Among 10 films with (110) faces, we search for one with an electron affinity of 3.934 eV within 0.100 eV, calculating each candidate separately with HSE06@PBE in GPAW 26.7.0. Before these calculations, all structures were relaxed with a different method, PBEsol.

Here are the candidates together with their band gap, taken from earlier calculations.

| candidate | crystal structure | film | band gap (eV) |
|---|---|---|---|
| Mg2BeSi3N6(110) | – | 10 Å, Be at the surface | 4.2 |
| InN(110) | – | 11 Å, In at the surface | 0.9 |
| GaP(110) | zinc blende | 5.8 Å | 1.0 |
| PbTe(110) | rock salt | 18.2 Å | 1.1 |
| Cd2TeS(110) | – | 9 Å, S at the surface | 1.7 |
| Si3GeC2(110) | C222_1 | 9.1 Å | 1.0 |
| ZrHfO4(110) | I4_1/a | 5.4 Å | 4.8 |
| ZnSnP2(110) | I-42d | 4.0 Å | 1.8 |
| Lu2Si2O7(110) | C2/m | 5.3 Å | 5.3 |
| KNaCl2(110) | – | 9 Å, Na at the surface | 5.4 |

For films with (110) faces, a larger band gap mostly goes with a smaller electron affinity, as earlier results show. We use this to choose. The first candidate is KNaCl2(110), whose electron affinity comes out as 1.922 eV. To bring the value up, the next candidate has a smaller band gap: ZnSnP2(110) (1.8 eV). It returns 3.989 eV. This is the crystal we were looking for, so the search ends.